# Biaxial strain in the (010) plane as a handle on the density of Zn4S3O (Cm)

The question is at which biaxial strain in the (010) plane the density of Zn4S3O (Cm) reaches 4.58 g/cm³, within 0.01 g/cm³. I answered it with PBEsol calculations in VASP 6.6.1. Keep in mind that runs are only possible at -2.4, -1.2, 0, +1.2 and +2.4 %, so the answer has to be one of those settings.

The first setting tried is +2.4 %, which gives 4.38 g/cm³. As the value is too low and stretching a crystal usually lowers its density, the search shifts to +1.2 %. That run gave 4.45 g/cm³. Going by a straight line through the previous two points, the target should be near -1.0 %. At -1.2 %, the nearest setting on offer, the result is 4.56 g/cm³. The value moved towards the target without reaching it, so -2.4 %, further along, is next. It comes out at 4.62 g/cm³. That's where the search stops, with no setting inside the tolerance. The target, 4.58 g/cm³, lies between what -2.4 % and -1.2 % give, and those two are neighbours. -1.2 % is the closer of the pair at 4.56 g/cm³, and linear interpolation puts the crossing near -1.6 %.